The search is among 13 crystals that contain magnesium. The target is a band gap of 1.286 eV, within 0.100 eV. Calculations are made singly, with LDA in Quantum ESPRESSO. For the structures, an earlier relaxation with r2SCAN was used. The mean atomic mass is already known for each candidate. It is listed below.

| candidate | structure | mean atomic mass (u) |
|---|---|---|
| Mg5Zn3Se4S4 | Cm | 47.6 |
| Sr2MgReO6 | I4/m | 48.2 |
| MgGeAs2 | I-42d | 61.7 |
| CaMg3Se4 | Cm | 53.6 |
| Mg2GaAgSe4 | I-42m | 67.8 |
| Mg3Te2Se | C222 | 67.8 |
| MgZn2CdSi2O8 | C2 | 32.3 |
| MgO | wurtzite | 20.2 |
| MgWO4 | P2/c | 45.4 |
| Mg2C3 | Pnnm | 16.9 |
| CaMg2Sb2 | P-3m1 | 66.4 |
| Mg2InN | R-3m | 44.4 |
| MgGaInSe4 | R3m | 75.0 |

The choice is guided by earlier results for crystals that contain magnesium. In these, a higher mean atomic mass mostly went with a smaller band gap.

For MgO, taken first, a band gap of 3.470 eV is found. The value is too high. The next candidate, CaMg3Se4, has a higher mean atomic mass (53.6 u). For it, 2.307 eV is obtained. This is too high. So a crystal with a higher mean atomic mass is taken next: Mg2GaAgSe4, with 67.8 u. It gives 1.226 eV. The target of 1.286 eV is met by this crystal. The search stops here.